We search 9 crystals of space group Pm for a minimum direct gap of 2.2 eV, allowing 0.1 eV. One candidate at a time is calculated with TPSS in VASP. The structures used here come from an earlier relaxation with LDA. The mean atomic mass of each candidate is already known and is listed below.

```
candidate    mean atomic mass (u)
YAlGa2N4                     38.9
Hf3Ge3N8                     61.8
Ge3Sn3N8                     49.0
Ta3VO10                      53.8
Ta3NbO10                     56.8
HfSi2N4                      41.5
YAlGa2As4                    69.4
Mg3Cd4HgSe8                  84.7
Si3Ge3N8                     29.6
```

Among crystals of space group Pm, a higher mean atomic mass mostly goes with a smaller minimum direct gap, as earlier results show. The search uses this to pick candidates.

The calculation for YAlGa2As4, the first candidate, gives 1.0 eV. This is too low, so the next candidate has a lower mean atomic mass: Ge3Sn3N8, at 49.0 u. It gives 1.0 eV. The result is too low. With a lower mean atomic mass of 29.6 u, Si3Ge3N8 is next and gives 3.5 eV. A straight line through the last two results puts the target at a mean atomic mass of about 39.7 u. Of the remaining candidates, YAlGa2N4 comes nearest, at 38.9 u, and gives 2.2 eV. This is the crystal sought. It was found after four runs.